The task is to find the thickness of a film with (0001) faces at which the density of states near the Fermi level of TaGe2 (P6_222) reaches 0.695 states/eV per atom, within 0.020 states/eV per atom. We answer it with PBE calculations in SIESTA 5.4.2. All structures had been relaxed with PBEsol before the properties were calculated with a different method. Here the available settings are 6.7, 9, 11.2 and 13.5 Å, and results exist for no others.

A first calculation at 13.5 Å yields 0.627 states/eV per atom.

We started at one end of the available settings, and the value there is too low. Only the settings on the opposite side can help, so the next run uses 11.2 Å and yields 0.699 states/eV per atom. With this result inside the tolerance, the search is finished.